**Search over pressure for the target lattice parameter c of TiNbCu3 (I4mm)**

At which pressure does the lattice parameter c of TiNbCu3 (I4mm) reach 14.41 Å, within 0.01 Å? We answer this with PBEsol calculations in VASP 6.6.1. For this question, the workflow performs runs at 0, 1.5, 3 and 4.5 GPa and at no intermediate setting.

Starting at 0 GPa, the calculation gives 14.44 Å.

The value so far is too high. Since pressure usually shortens the lattice parameters, the search moves to 3 GPa, which gives 14.37 Å.

A straight line through the two latest results meets the target near 1.3 GPa, so the next run uses 1.5 GPa and returns 14.41 Å.

The result matches the target of 14.41 Å within the tolerance, and the search stops after three runs.